We search 12 crystals of space group Fm-3m for a Debye temperature of 306.79 K, allowing a tolerance of 20.00 K. Each candidate is treated individually with SevenNet at the SevenNet-l3i5 level.

Previously calculated values of the mean nearest-neighbour distance are available for all candidates and are reported in the table that follows.

| candidate | mean nearest-neighbour distance (Å) |
|---|---|
| SrCaSn2Se6 | 2.86 |
| Ba2TiRuO6 | 2.18 |
| Fe7Cu | 2.57 |
| Cs2WCl6 | 2.70 |
| RbKMg2F6 | 2.22 |
| Sr2TiGeO6 | 2.09 |
| NaNb2BiO6 | 2.20 |
| Ca3Ga | 3.39 |
| Na6Se2ClO8F | 1.99 |
| Ca2TiMnO6 | 2.06 |
| Sr2NbAlO6 | 2.11 |
| Na6Te2ClO8F | 2.09 |

Earlier results for crystals of space group Fm-3m show that those with a larger mean nearest-neighbour distance mostly have a lower Debye temperature. This tendency guides the choice of candidates. Calculation of the Debye temperature of Cs2WCl6, the first candidate, gives 99.05 K. The value lies below the target. The next candidate, RbKMg2F6, has a smaller mean nearest-neighbour distance of 2.22 Å and gives 477.22 K. A linear estimate from the two most recent results suggests a mean nearest-neighbour distance of approximately 2.44 Å. The nearest remaining candidate is Fe7Cu, with 2.57 Å, which yields 301.40 K. This crystal is therefore the one sought, and the search ends after three runs.